Search for the strain along [110] under uniaxial stress that brings the density of CoSi2 (fluorite) to 4.940 g/cm³, within 0.005 g/cm³, using MACE-MPA-0 calculations in MACE 0.3.16. The available settings are -3, -1.5, 0, +1.5 and +3 %. No runs are possible between or beyond them.

At 0 % the result is 4.914 g/cm³. As the value is too low and stretching a crystal usually lowers its density, the search moves to -1.5 %. This gives 4.937 g/cm³. This is close enough to 4.940 g/cm³, so the search ends here, after two runs.